# The thickness of a film with (110) faces at which ScN (rock salt) reaches a target density of states near the Fermi level

The question here is which thickness of a film with (110) faces sets the density of states near the Fermi level of ScN (rock salt) to 0.045 states/eV per atom, within 0.006 states/eV per atom, and we answer it with PBE calculations in FLEUR MaX-R8.1. Before these calculations, the crystal structures are relaxed with PBEsol. Calculations are possible at 4.7, 7.9, 11.1 and 14.2 Å and at no intermediate or further settings.

A first calculation at 11.1 Å gives 0.062 states/eV per atom. This lies above the target, and a single run does not show which way to go, so we make a second run at 7.9 Å, which gives 0.113 states/eV per atom. We reverse direction and run at 14.2 Å, since the last step leads away from the target. This yields 0.047 states/eV per atom. This is close enough to the target of 0.045 states/eV per atom, which ends the search after three runs.